Let me now determine at which strain along [0001] under uniaxial stress the volume per atom of MgPbSeS (R3m) equals 22.90 Å³ to within 0.02 Å³. I calculate it with PBEsol, running VASP 6.6.1. For this question I work with the settings -2.4, -1.2, 0, +1.2 and +2.4 % only, because those are the ones at which a run can be done.

To start, I take +2.4 % and get 23.09 Å³. The current result is too high. I use the fact that stretching a crystal usually gives it more volume, so +1.2 % is the natural next step. It gives 22.99 Å³. The linear estimate from the last two runs is about +0.1 %. The nearest setting I can use is 0 %, and there I obtain 22.90 Å³. This is near enough to 22.90 Å³, and the search is finished.